### Selecting one of the crystals of three elements by its band gap

We have 9 crystals of three elements. We want one whose band gap is 2.9 eV, give or take 0.3 eV. The band gap comes from mBJ calculations in VASP 6.6.1, one crystal after another. Geometry: relaxed with PBE before the calculations shown here. Known in advance: the mean atomic mass of each candidate. Here it is:

| candidate | mean atomic mass (u) |
|---|---|
| Co2SiGe (P2_1) | 54.65 |
| Al2CdTe4 (I-4) | 96.68 |
| Zr3HfO8 (Pmm2) | 48.35 |
| ZrTi3O8 (Cmmm) | 30.23 |
| AlPO4 (P3_121) | 20.33 |
| AlIn3O6 (R3) | 46.74 |
| MgHgSe2 (R3m) | 95.71 |
| GaIn5P6 (Pm) | 69.14 |
| Li3PO4 (Pnma) | 14.47 |

Among crystals of three elements, earlier results link mean atomic mass and band gap: those with a higher mean atomic mass mostly have a smaller band gap. This helps us pick. The search begins with GaIn5P6, which gives 1.4 eV. The result is below the target. Next: a crystal with a lower mean atomic mass, namely Co2SiGe (54.65 u). Result: 0.0 eV. This is further from the target, not closer. So mean atomic mass does not explain everything. The search continues after Co2SiGe. Since the result is too low, we choose a crystal with a lower mean atomic mass. This is ZrTi3O8, at 30.23 u. Its result is 2.8 eV. So this is the crystal we were looking for.